The aim is to identify the shear strain between [001] and [010] for which GeO2 (Pbcn) exhibits a maximum zone-centre phonon frequency without LO shift of 787.60 cm⁻¹ within 0.40 cm⁻¹. The calculations employ PBEsol as implemented in the unnamed plane-wave code. Runs could be performed exclusively at 0, +1.8, +3.6 and +5.4 %, and no intermediate settings were considered.

An initial calculation at 0 % yields 783.67 cm⁻¹.

A result that is too low at the outermost setting leaves only one direction open. The subsequent run therefore used +3.6 %, for which the value was 787.70 cm⁻¹.

The value thus meets the target of 787.60 cm⁻¹ within the stated tolerance, and the search ends here after two runs.

Between the runs, a value of exactly 787.60 cm⁻¹ is expected near +3.51 %.